Finding a crystal with a set band gap among crystals that contain lutetium

One of 9 crystals that contain lutetium is wanted whose band gap is 2.547 eV within 0.090 eV. The band gap comes from vdW-DF2 runs in SIESTA, one crystal per run. Relaxation of the structures had been done earlier, with PBEsol. Already available for every candidate is its mean atomic mass:

```
candidate	structure	mean atomic mass (u)
Lu2Ti2O7	Fd-3m	50.70
K2LuAgI6	Fm-3m	112.24
LuVO4	I4_1/a	48.32
LuYO3	R-3c	62.37
K2LuCuI6	Fm-3m	107.81
K2LuAuI6	Fm-3m	121.15
LuScO3	R-3c	53.58
LuS	NiAs type	103.52
LaLuO3	R-3c	72.38
```

In earlier results for crystals that contain lutetium, mean atomic masses and band gaps mostly move in opposite directions: a higher mean atomic mass, a smaller band gap. The selection follows this trend.

The calculation for LuS, the first candidate, yields 0.000 eV. Since that is too low, LuVO4, with a lower mean atomic mass of 48.32 u, is next. Result: 2.529 eV. That is the crystal sought. Search complete after two runs.